# Target volume per atom among crystals of space group P3m1 that contain bromine

Which of 11 crystals of space group P3m1 that contain bromine has a volume per atom of 39.13 Å³, within 0.70 Å³? Candidates were calculated one at a time with rev-vdW-DF2 in VASP 6.6.1.

Each candidate's mean atomic mass, known beforehand, is given in the table below.

\begin{tabular}{lr}
\hline
candidate & mean atomic mass (u) \\
\hline
Ca3SnBr8 & 73 \\
Ga2PBr & 63 \\
Fe2PBr & 56 \\
GeIBr & 93 \\
SnIBr & 109 \\
Mn2PBr & 55 \\
Co2PBr & 57 \\
PbIBr & 138 \\
GaInSbBr & 97 \\
Sb4BrN & 97 \\
CdSiAsBr & 74 \\
\hline
\end{tabular}

The choice was guided by earlier results for crystals of space group P3m1 that contain bromine, in which a higher mean atomic mass mostly went with a larger volume per atom. The first candidate was GeIBr, with a volume per atom of 32.39 Å³. Since the value fell short of the target, SnIBr, with its higher mean atomic mass of 109 u, was taken next, giving 37.24 Å³. Being too low, the result pointed to a higher mean atomic mass. PbIBr (138 u) was calculated next and gave 38.72 Å³. This was the crystal that was sought, and the search stopped after three runs.